# Screening crystals that contain silicon for a chosen estimated Vickers hardness

The aim was to find, among 10 crystals that contain silicon, one whose estimated Vickers hardness is 23.9 GPa to within 0.8 GPa. I used PET-MAD-S 1.6 in UPET 0.3.1 and calculated one candidate at a time. The table below lists the mean nearest-neighbour distance of each candidate, taken from earlier calculations.

```
candidate          mean nearest-neighbour distance (Å)
Si9Sn (R3m)                                       2.37
Si9GeSn6 (R3m)                                    2.46
Si4GeSn (P3m1)                                    2.41
SiGe2Sn3 (Cm)                                     2.54
Si5Ge8Sn3 (Pmm2)                                  2.46
Si3Ge3Sn2C2 (R3m)                                 2.20
Si4GeC5 (I-4m2)                                   1.90
Si21GeSn2 (Cmm2)                                  2.37
Si3SnC4 (P-43m)                                   1.95
Si5Ge (P3m1)                                      2.36
```

I relied on a trend seen in earlier results for crystals that contain silicon: where the mean nearest-neighbour distance is larger, the estimated Vickers hardness mostly falls. For the first candidate, Si9Sn, the estimated Vickers hardness is 7.3 GPa. Too low, so I looked for a smaller mean nearest-neighbour distance and took Si4GeC5 (1.90 Å). The result is 25.8 GPa. The linear estimate from the last two results is a mean nearest-neighbour distance of about 1.95 Å. Among the remaining crystals, Si3SnC4 with 1.95 Å is nearest, and its result is 23.7 GPa. I therefore take this crystal as the answer to the search, after three runs in total.